Task: find the biaxial strain in the (111) plane at which the mean nearest-neighbour distance of MgO (rock salt) reaches 2.104 Å within 0.002 Å, using rigid-ion Morse calculations in LAMMPS. The available settings are -1.6, -0.8, 0, +0.8 and +1.6 %, and no others.

At 0 %: 2.120 Å. Stretching a crystal usually moves its atoms apart. With the value too high, the search moves to -0.8 %, which gives 2.112 Å. The last two runs, joined by a straight line, point to about -1.60 %. At -1.6 %, the closest available, the result is 2.105 Å. This is within the tolerance of the target, so the search ends.